Calculations with LDA in VASP 6.6.1 serve to establish the biaxial strain in the (10-10) plane at which SrBi2O6 (P-31m) attains a minimum direct gap of 1.46 eV, within 0.01 eV. The crystal structures had been relaxed beforehand with HSE06. The available runs are restricted to the settings 0, +1.5, +3 and +4.5 %.

The first run, at 0 %, gives 1.66 eV. Because the initial run was made at the extreme setting and its value was too high, the search could continue in one direction only. At +1.5 % the value is 1.61 eV. Since the last step did not go far enough, the setting is advanced to +3 %, which yields 1.56 eV. The last step brought the result closer without reaching the target. A further step to +4.5 % gives 1.46 eV. This lies within the tolerance, and the search is complete after four runs.